## Finding a target ionisation energy among films with (100) faces that contain bismuth

Among 13 films with (100) faces that contain bismuth, we look for an ionisation energy of 4.2 eV, within 0.2 eV. Calculations with PBE in Quantum ESPRESSO 7.5 test the candidates one after another.

From earlier calculations, we already have the mean nearest-neighbour distance for each candidate:

| candidate | crystal structure | film | mean nearest-neighbour distance (Å) |
|---|---|---|---|
| TaSi2BiO8(100) | I-4m2 | 3.4 Å | 1.722 |
| Ba3SrBi2(100) | Immm | 5.3 Å | 3.491 |
| Ga2InBi3(100) | I-4m2 | 4.6 Å | 2.790 |
| BiF3(100) | Pnma | 9.8 Å | 2.185 |
| CuBiSCl2(100) | Cmcm | 8.0 Å | 2.504 |
| K5Ca2Bi3(100) | I4/mmm | 11.3 Å | 3.434 |
| LaAl2BiO6(100) | I-42m | 5.4 Å | 1.925 |
| NaBiSeS(100) | Pmn2_1 | 6.3 Å | 2.730 |
| Cs5Sr2BiSb2(100) | I4mm | 12.0 Å | 3.651 |
| NbSi2BiO8(100) | I-4m2 | 3.4 Å | 1.719 |
| Bi2SeO2(100) | I4/mmm | 7.9 Å | 2.323 |
| SrBiBrO2(100) | Cmcm | 11.7 Å | 2.421 |
| In6BiSb2AsP2(100) | – | 9 Å, Bi at the surface | 2.669 |

A rule from earlier results applies to films with (100) faces that contain bismuth. Those with a larger mean nearest-neighbour distance mostly have a lower ionisation energy. So the mean nearest-neighbour distance guides the choice.

First up: SrBiBrO2(100), with an ionisation energy of 6.0 eV. The value is above the target. Next is Ga2InBi3(100), with a larger mean nearest-neighbour distance of 2.790 Å. It gives 4.3 eV. That is close enough to 4.2 eV. The search ends after two runs.